One candidate at a time, PBE calculations in CP2K 2026.2 give the elastic constant C12 of 9 crystals that contain bismuth, until one reaches 44.93 GPa within 3.00 GPa. Values of the volume per atom, known from earlier calculations, are available for every candidate:

| candidate | structure | volume per atom (Å³) |
|---|---|---|
| Sr6BiSbN2 | Fm-3m | 28.9 |
| Ba3BiP | P6_3/mmc | 43.5 |
| YPdBi | half-Heusler | 25.7 |
| GaBiO3 | R32 | 13.6 |
| Sc2InBiN4 | P4/mmm | 13.5 |
| Bi5Sb3 | R3m | 35.8 |
| LaAgBiSb | P4/nmm | 28.3 |
| Bi2TeO2 | I4/mmm | 21.3 |
| PbBiSbO6 | P312 | 16.3 |

Earlier results for crystals that contain bismuth show that those with a larger volume per atom mostly have a lower elastic constant C12. The search uses this to choose the next candidate.

The search starts with YPdBi, which gives 54.70 GPa. The result lies above the target. Next is Sr6BiSbN2, whose volume per atom of 28.9 Å³ is larger, and the calculation gives 18.92 GPa. The last two results define a straight line that meets the target at a volume per atom of about 26.6 Å³. The nearest remaining candidate, LaAgBiSb at 28.3 Å³, yields 45.70 GPa. This crystal is the one that was looked for, and the search ends after three runs.